Which of these 11 crystals that contain arsenic has a Young's modulus of 110 GPa, to within 3 GPa? We find out by calculating candidates one after another with LDA in CP2K.

Earlier calculations give the following volume per atom for each candidate.

\begin{tabular}{lrr}
\hline
candidate & structure & volume per atom (Å³) \\
\hline
AlIn4AsP4 & Imm2 & 24.3 \\
Al4As3P & P3m1 & 21.7 \\
In3AsPN & P3m1 & 22.3 \\
GaAlAs2 & P-4m2 & 22.3 \\
AsP3 & R-3m & 16.8 \\
RbAsO3 & cubic perovskite & 11.5 \\
Al2In2SbAsP2 & Pmm2 & 24.9 \\
Al3BAs2P2 & Pmm2 & 18.7 \\
Y2VAsO8 & I-4m2 & 12.7 \\
AsTeI & P3m1 & 30.5 \\
Al3Bi2As & P3m1 & 27.8 \\
\hline
\end{tabular}

Among crystals that contain arsenic, those with a larger volume per atom mostly have a lower Young's modulus, judging by earlier results. That shapes which candidate we try.

1. Our first run is on AsTeI, which gives 44 GPa.
2. Too low. Next is AlIn4AsP4, whose volume per atom is smaller at 24.3 Å³, and it gives 90 GPa.
3. From the last two runs, a linear estimate suggests a volume per atom near 21.6 Å³. Al4As3P is closest among the rest at 21.7 Å³, and it comes out at 109 GPa.

This is the crystal we were looking for, so the search stops after three runs.